Calculations with PBE+D3(BJ) in the unnamed plane-wave code are carried out at several values of the number of layers until the band gap of LuYCl6 (C2) lies within 0.02 eV of 4.78 eV. The settings open to calculation are restricted to 1, 2, 3 and 4 layers.

The first calculation, at 4 layers, yields 4.73 eV. The search began at the end of the range. That first value was too low. So the remaining settings all lie on one side. Next comes 3 layers, which gives 4.79 eV. That result lies within the tolerance, and the search is complete.